### Selection by mean nearest-neighbour distance from crystals of space group P3m1

Among 11 crystals of space group P3m1, which one has a mean nearest-neighbour distance of 2.0829 Å to within 0.0300 Å? I find out by calculating candidates one by one with revPBE, in SIESTA.

Known beforehand is the mean atomic mass of each candidate. It is listed here.

```
candidate  mean atomic mass (u)
ScAlN2                     25.0
Cd2TeSe                   107.8
Cu6TeS5                    55.8
InAgPCl                    72.3
ScInN2                     46.9
YGaN2                      46.7
CuAgIrRu                  116.2
ScGaN2                     35.7
Ga6AsP5                    54.0
CoNiPBr                    57.1
MgSnN2                     42.8
```

The choice is guided by a trend seen earlier for crystals of space group P3m1. Where the mean atomic mass is higher, the mean nearest-neighbour distance is mostly larger as well. The first candidate is Cd2TeSe, and its mean nearest-neighbour distance comes out as 2.7770 Å. The value exceeds the target. Next comes ScGaN2, with a lower mean atomic mass of 35.7 u, and it gives 2.0250 Å. On a straight line through the last two results the target lies at a mean atomic mass of about 41.3 u, so I go to MgSnN2, which comes nearest among the rest at 42.8 u. It yields 2.0938 Å. So this is the crystal the search was meant to find.